### Selection of crystals of two elements with a given c-axis Drude plasma energy

Among 10 crystals of two elements, a crystal with a c-axis Drude plasma energy within 0.200 eV of 6.515 eV is sought. Each candidate is calculated in turn with LDA, using FLEUR. The crystal structures were relaxed beforehand with PBEsol.

The Fermi velocity of each candidate, known from earlier calculations, is listed below.

```
candidate  structure  mean Fermi velocity (×10⁵ m/s)
MoC          WC type                           5.649
AgAu          P4/mmm                          12.024
CuPt            R-3m                           7.494
TiAl          P4/mmm                           3.699
ZrH2          I4/mmm                           4.522
AlCu         WC type                           8.512
NiW           P4/mmm                           4.258
NbRh          P4/mmm                           6.162
TaAl          P4/mmm                           6.052
WC           WC type                           5.349
```

The choice is guided by earlier results for crystals of two elements, in which a higher Fermi velocity mostly coincides with a higher c-axis Drude plasma energy.

For the first candidate, NiW, the c-axis Drude plasma energy comes out as 5.103 eV.

Below the target, the search moves to a higher Fermi velocity and takes NbRh (6.162 ×10⁵ m/s). This gives 7.852 eV.

From a straight line through the two latest results, the target corresponds to a Fermi velocity of roughly 5.236 ×10⁵ m/s. Among the remaining crystals, WC (5.349 ×10⁵ m/s) is closest. Its result is 3.266 eV.

A straight line through the last two results puts the target at a Fermi velocity of about 5.925 ×10⁵ m/s. Of the remaining candidates, TaAl comes nearest (6.052 ×10⁵ m/s) and gives 6.510 eV.

With a result inside the tolerance, this is the crystal sought, found after four runs.